**Search over pressure for a wanted change in volume per atom of Si2Ge (Imma)**

The pressure at which the change in volume per atom of Si2Ge (Imma) reaches -3.828 %, within 0.300 %, was determined by calculations with Tersoff in LAMMPS. Calculations are restricted to the settings 1.5, 3, 4.5 and 6 GPa, and no others can be run.

A value of -3.072 % was obtained from the first run, at 3 GPa. Too high a value was obtained, and one run does not show which way to go. A second run at 4.5 GPa gave -4.436 %. Neither 3 GPa nor 4.5 GPa gives a result within the tolerance, although the target of -3.828 % lies between their results and no available setting lies between them. The closest value, -4.436 %, was obtained with 4.5 GPa. The target would be reached at about 3.8 GPa on a straight line between the two.